Goal: among 11 films with (100) faces, one with a work function of 2.158 eV, within 0.090 eV. The work function is calculated per candidate with AM05 in SIESTA. Earlier calculations give the mean nearest-neighbour distance for every candidate. These values are collected in the following table.

| candidate | crystal structure | film | mean nearest-neighbour distance (Å) |
|---|---|---|---|
| LaNi2Ge2(100) | I4/mmm | 6.2 Å | 2.4595 |
| WMoSi4(100) | – | 8 Å, Si at the surface | 2.5223 |
| WMoSi2As2(100) | – | 8 Å, As at the surface | 2.6075 |
| WO2(100) | rutile | 12.5 Å | 1.9371 |
| Mg3Zn5In2(100) | – | 8 Å, In at the surface | 2.7454 |
| WMoSi2Ge2(100) | – | 8 Å, Ge at the surface | 2.5926 |
| Ti3Nb3Se2O10(100) | – | 10 Å, Se at the surface | 2.0288 |
| Al2WMoSi2(100) | – | 8 Å, Al at the surface | 2.5798 |
| ZnAl4Cu(100) | I422 | 9.3 Å | 2.5059 |
| La2Bi(100) | I4/mmm | 6.9 Å | 3.3463 |
| Ti3Nb3S2O10(100) | – | 10 Å, S at the surface | 2.0080 |

Among films with (100) faces, a larger mean nearest-neighbour distance has mostly gone with a smaller work function in earlier results. The search uses this to choose candidates.

First we calculate LaNi2Ge2(100): the work function is 3.487 eV.

This is too high, so the next candidate has a larger mean nearest-neighbour distance: Mg3Zn5In2(100), with 2.7454 Å. It gives 3.840 eV.

Mg3Zn5In2(100) does not follow the rule of thumb: its result lies further from the target. Other factors besides the mean nearest-neighbour distance matter, so we continue. We need a lower value and therefore a larger mean nearest-neighbour distance. The next candidate, La2Bi(100) (3.3463 Å), yields 2.105 eV.

This crystal meets the target of 2.158 eV, and the search stops here.